## Bi2Te2Se (single layer): adjusting share of Se replaced by S to reach a given film height

The task in this entry is to find the share of Se replaced by S at which the film height of Bi2Te2Se (single layer) comes to 7.05 Å, with a tolerance of 0.01 Å. I use PET-OMAD-S in UPET. Calculations can be done at 0, 33.3, 66.7 and 100 % and at no other settings.

At 100 % the result is 7.00 Å. I began at an extreme setting, and the value came out too low. That leaves the settings on a single side, and of these I take 66.7 % next. The result is 7.05 Å. With this value inside the tolerance, the search is complete after two runs.